SiSn (P-6m2): finding the share of Sn replaced by C that gives the wanted mean nearest-neighbour distance

For SiSn (P-6m2), which share of Sn replaced by C gives a mean nearest-neighbour distance of 2.097 Å? A result within 0.040 Å counts. We find out with SevenNet-l3i5 in SevenNet. The calculations can be done at 0, 33.3, 66.7, 83.3 and 100 %. No other settings are available.

The first try is at 83.3 %, and it gives 1.852 Å. We are below the target, but one run gives no direction. The second run, at 100 %, gives 1.774 Å. A straight line through the last two points meets the target at roughly 31 %. So we try 33.3 % next. The result is 2.100 Å. That falls within the tolerance. We are done after three runs.